# The thickness of a film with (110) faces at which ZnSe (zinc blende) reaches a target minimum direct gap

We ask at which thickness of a film with (110) faces the minimum direct gap of ZnSe (zinc blende) reaches 1.49 eV, within 0.02 eV. We answer this with PBE calculations in VASP. Calculations are available only at 6.1, 10.1, 14.2 and 18.3 Å.

The initial setting is 14.2 Å. It yields 1.58 eV. The first value is too high. To learn which way to move, we run at 18.3 Å. This gives 1.49 eV. This is within the tolerance, so no further run is needed.